Which of 11 tin-doped crystals that contain germanium had a change in volume per atom of 1.4 %, to within 0.1 %, was determined by calculating one candidate at a time with PET-OMat-S in UPET. Before the search, the distance to the site's neighbours of each candidate was known from earlier calculations. The values were these.

```
candidate  crystal structure                      defect  mean distance to neighbours (Å)
K2GeAs2                 Ibam  Sn-doped, cell of 30 atoms                             2.71
Ta2SiGe                 Pmm2  Sn-doped, cell of 32 atoms                             2.98
ZnGeN2                Pna2_1  Sn-doped, cell of 32 atoms                             2.06
Si4GeC3                P-43m  Sn-doped, cell of 32 atoms                             2.27
FeGe2                 I4/mcm  Sn-doped, cell of 24 atoms                             2.97
MnGaGe                P4/nmm  Sn-doped, cell of 24 atoms                             2.78
CdGeP2                 I-42d  Sn-doped, cell of 32 atoms                             2.69
Mg4SiGeO8               P3m1  Sn-doped, cell of 28 atoms                             2.43
Si6GeC5                 P31m  Sn-doped, cell of 36 atoms                             2.20
W4Si5Ge3                Amm2  Sn-doped, cell of 24 atoms                             2.77
GeSb2Te4                R-3m  Sn-doped, cell of 28 atoms                             3.13
```

The choice of candidates followed earlier results for tin-doped crystals that contain germanium, in which a larger distance to the site's neighbours mostly came with a smaller change in volume per atom. The search started with Sn-doped GeSb2Te4, for which the result was 0.8 %. The value lay below the target. Sn-doped Ta2SiGe, with a smaller distance to the site's neighbours of 2.98 Å, was calculated next and gave 1.4 %. Sn-doped Ta2SiGe gave 1.4 %, which met the target of 1.4 %, and the search ended after two runs.